The biaxial strain in the (110) plane that brings Pd (fcc) to the wanted density

The question is at which biaxial strain in the (110) plane the density of Pd (fcc) reaches 12.388 g/cm³, within 0.010 g/cm³. I answer it with PET-OMAD-S calculations in UPET 0.3.1. Keep in mind that the setup allows -3, -2, -1 and 0 % and nothing else.

I start at 0 % and get 12.157 g/cm³. At this point the result is too low, and stretching a crystal usually lowers its density. That points to -1 %, and the run there gives 12.237 g/cm³.

A straight line through the last two results points to about -2.9 %. I run -3 %, the closest setting available, and it gives 12.384 g/cm³. It falls within the tolerance, which ends the search after three runs.